## A search over the thickness of a film with (111) faces for a target work function of Al3Cu (Cu3Au type)

At which thickness of a film with (111) faces does Al3Cu (Cu3Au type) attain a work function of 3.97 eV within 0.01 eV? I address this question with PBE in SIESTA 5.4.2. Calculations were feasible at 4.5, 6.8, 9.1 and 11.4 Å and at no other setting.

I start at 9.1 Å and obtain 3.90 eV.

This is too low, and a single run does not show which direction to take, so I run a second calculation at 4.5 Å. It gives 4.07 eV.

The runs at 4.5 Å and 9.1 Å enclose the target. A run at 6.8 Å in between yields 3.97 eV.

This matches the target of 3.97 eV within the tolerance, so I stopped the search after three runs.